Using GFN1-xTB in tblite 0.8.0, we look for the biaxial strain in the (010) plane at which the minimum direct gap of W3MoSe8 (Imm2) comes to 1.146 eV, with a tolerance of 0.020 eV. We first relax all structures with PBE+D3(BJ) and then carry out the calculations on them. Our runs are limited to the settings -4.5, -3, -1.5 and 0 %.

We begin with a run at -3 %, which gives 1.265 eV. Because the result is too high and one run gives no direction, we add a run at -1.5 %, which yields 1.391 eV.

A straight line through the last two runs reaches the target at about -4.4 %. The nearest available setting is -4.5 %, which gives 1.135 eV. Since the value is within the tolerance, the search ends.